**Dependence of the minimum direct gap of GaAlP2 (P3m1) on pressure, with a search for a set value**

The question addressed here is at which pressure the minimum direct gap of GaAlP2 (P3m1) equals 2.80 eV to within 0.01 eV. Calculations with GLLB-SC in GPAW are used to answer it. Structural relaxation preceded the calculations and was carried out with PBEsol. The available runs are restricted to the settings 0, 0.5, 1 and 2 GPa.

The first run, at 0 GPa, gives 2.71 eV. Because the initial run was made at the extreme setting and its value was too low, the search could continue in one direction only. At 0.5 GPa the value is 2.73 eV. Drawing a straight line through the two most recent results gives about 2.25 GPa for the target. The run at 2 GPa, the nearest available setting, gives 2.80 eV. With this result the target of 2.80 eV is met within the tolerance, and the search ends.

A record of all runs, in the sequence performed, is given in the table below.

```
pressure (GPa)  minimum direct gap (eV)
0                                  2.71
0.5                                2.73
2                                  2.80
```